# Electron affinity screening across films with (100) faces

Question: which of 10 films with (100) faces has an electron affinity of 5.8 eV, within 0.1 eV? The electron affinity is calculated with r2SCAN in the unnamed plane-wave code, one candidate at a time. The crystal structures were relaxed beforehand with PBE.

For each candidate, the band gap from earlier calculations is as follows.

```
candidate        crystal structure    film  band gap (eV)
Sr2ZrHfO6(100)                I4/m  11.6 Å           4.37
Au4N3F3(100)                    C2   9.0 Å           0.36
BiSbSe3(100)                  Pnma  17.4 Å           1.18
In3Cu5O4(100)                   P2   4.5 Å           0.52
Si2GeC(100)                 Pmn2_1  10.0 Å           0.51
In5AsP4(100)                  Imm2   6.4 Å           0.92
Cu2GeSe3(100)                 Imm2   4.0 Å           0.76
SnPb4S5(100)                I4/mmm   8.5 Å           1.42
MgCoO2(100)                 Pmn2_1   9.8 Å           0.95
Sc2GeTe3Se(100)               Imm2  11.6 Å           0.76
```

For films with (100) faces, earlier results indicate that the electron affinity is mostly smaller when the band gap is larger. This is used to select candidates.

1. The first candidate is MgCoO2(100). Its electron affinity comes out as 3.2 eV.
2. The result is too low. Si2GeC(100), with a smaller band gap of 0.51 eV, follows and gives 4.5 eV.
3. Since the result falls short of the target, the search turns to Au4N3F3(100), whose band gap is smaller, at 0.36 eV. Its result is 5.8 eV.

This is within the tolerance of the target, so this crystal is the one sought.